Finding the thickness of a film with (11-20) faces that gives ZrTiN2 (R-3m) a chosen surface energy

At which thickness of a film with (11-20) faces does ZrTiN2 (R-3m) reach a surface energy of 2.901 J/m², within 0.006 J/m²? We answer this with PET-MAD-S 1.6 calculations in UPET. Any run has to use one of 4.7, 6.2, 7.8 and 9.3 Å.

At 9.3 Å, the first result is 2.873 J/m².

Because the first run already sat at one end of the range and came out too low, the search can only move to one side. With 6.2 Å, the result is 2.899 J/m².

Since this falls within the tolerance, no further run is needed.